At which biaxial strain in the (001) plane does the volume per atom of BaZrO3 (cubic perovskite) reach 15.06 Å³, within 0.07 Å³? Calculations with AM05 in SIESTA answer this. Calculations can be run at -3, -1.5, 0, +1.5 and +3 % and at no other settings.

The search starts at 0 % with a result of 14.71 Å³. So far the value is too low. Given that stretching a crystal usually gives it more volume, +1.5 % is run next and produces 15.05 Å³. This meets the target 15.06 Å³ within the tolerance. The search ends here, after two runs.